**Biaxial strain in the (11-20) plane as a means of fixing the density of HfMn2 (P6_3/mmc)**

This experiment determines, with PET-MAD-S 1.6 in UPET, the biaxial strain in the (11-20) plane at which HfMn2 (P6_3/mmc) has a density within 0.02 g/cm³ of 11.42 g/cm³. The available settings are limited to -2, -1, 0, +1 and +2 %, and each run uses one of these.

Starting at -2 %, the calculation yields 11.77 g/cm³. At this stage the result is too high, and stretching a crystal usually lowers its density. Setting -1 % is therefore run next. It gives 11.68 g/cm³. On a linear estimate the target lies at about +1.9 %. Of the settings available, +2 % is nearest. It gives 11.42 g/cm³. The result agrees with the target of 11.42 g/cm³ to within the tolerance, so the search is complete after three runs.